Using VASP at the PBEsol level, we search for the biaxial strain in the (0001) plane at which SrZrN2 (R-3m) attains a volume per atom of 14.84 Å³, to within 0.04 Å³. Runs are available exclusively at 0, +1.2, +2.4 and +3.6 %, and no intermediate settings were examined.

At 0 %, the first run returns 14.29 Å³. The result to date is too low. It is established that stretching a crystal usually gives it more volume, so the search continues with +1.2 %, for which a value of 14.55 Å³ is obtained. A linear estimate from the two latest runs gives approximately +2.5 %. Running at the nearest available setting, +2.4 %, yields 14.82 Å³. Agreement with 14.84 Å³ is thus achieved within the tolerance, concluding the search after three runs.